Finding the biaxial strain in the (0001) plane at which B2PN (R3m) reaches a target density

For B2PN (R3m), the biaxial strain in the (0001) plane is sought at which the density comes to 3.24 g/cm³, with a tolerance of 0.01 g/cm³. Each run is a PET-MAD-S 1.6 calculation in UPET. Calculations are available only at -2, -1, 0, +1 and +2 %.

The initial run is made at 0 % and gives 3.13 g/cm³. It is known that stretching a crystal usually lowers its density. Given a result that is too low, the search continued with −2 %, which gave 3.24 g/cm³. This lies within the tolerance, and the search ends after two runs.